**Finding the pressure that gives SiS2 (CdI2 type) a chosen lattice parameter c**

This search uses HSE06+D3 in VASP 6.6.1 to find the pressure at which SiS2 (CdI2 type) reaches a lattice parameter c of 5.67 Å within 0.03 Å. Only a fixed set of settings is available for the runs, namely 0, 2, 4 and 8 GPa.

The first run, at 0 GPa, gives 5.97 Å. The result so far is too high. Since pressure usually shortens the lattice parameters, the next setting should lie on the side that corrects this, so we ran 2 GPa, which gave 5.66 Å. This result meets the target within the tolerance, so we stopped the search at this point.